### Looking among crystals that contain gallium for one with a given effective electron mass

The aim is to find, among 14 crystals that contain gallium, a crystal whose effective electron mass is 0.32 mₑ to within 0.01 mₑ. Each candidate is calculated in turn with PW91 using FLEUR. The crystal structures were relaxed beforehand with PBEsol. The candidates and their band gaps, as obtained in earlier calculations, are as follows:

| candidate | structure | band gap (eV) |
|---|---|---|
| Al2GaBN4 | Pm | 3.74 |
| GaP | wurtzite | 1.37 |
| ScGa2InO6 | R3 | 2.90 |
| GaAlN2 | P-4m2 | 2.86 |
| LuScGa2O6 | P-3m1 | 2.68 |
| Li2GaInO4 | P2/m | 2.91 |
| Sr2GaSbO6 | Fm-3m | 1.13 |
| GaInAg2O4 | P2/m | 0.40 |
| YGaN2 | P-3m1 | 0.36 |
| YGaN2 | R-3m | 1.55 |
| AlGa2As3 | I-4m2 | 0.84 |
| GaInN2 | P3m1 | 0.36 |
| GaP | zinc blende | 1.58 |
| AlGa2Sb3 | I-4m2 | 0.34 |

Earlier results for crystals that contain gallium show that those with a larger band gap mostly have a larger effective electron mass, which helps guide the choice of the next candidate.

1. For the first candidate, AlGa2Sb3, the calculated effective electron mass is 0.03 mₑ.
2. The result is too low, so a crystal whose band gap is larger comes next. That is Li2GaInO4 (2.91 eV), which gives 0.36 mₑ.
3. Drawing a straight line through the two most recent results suggests a band gap near 2.60 eV, so the next candidate is LuScGa2O6, with 2.68 eV, which yields 0.35 mₑ.
4. Being too high, this calls for a candidate with a band gap that is smaller. GaP (zinc blende), at 1.58 eV, gives 0.32 mₑ.

This is the crystal we were looking for, so the search stops here.